## AlPt (P2_13): mean nearest-neighbour distance against pressure

At which pressure does the mean nearest-neighbour distance of AlPt (P2_13) reach 2.593 Å, within 0.003 Å? Calculations with MACE-MPA-0 in MACE answer this. Calculations can be done for 0, 2, 4 and 8 GPa and for no other setting.

The search begins with a run at 0 GPa, which gives 2.613 Å. So far the result is too high. Since pressure usually brings the atoms closer together, the next run uses 4 GPa. The result is 2.598 Å. The value moved toward the target but did not reach it. A run further on, at 8 GPa, gives 2.585 Å. Neither 4 GPa nor 8 GPa gives a result within the tolerance. Their results lie on either side of 2.593 Å. Of the two, 4 GPa comes closer, with 2.598 Å. A straight line through both results meets the target at about 5.5 GPa.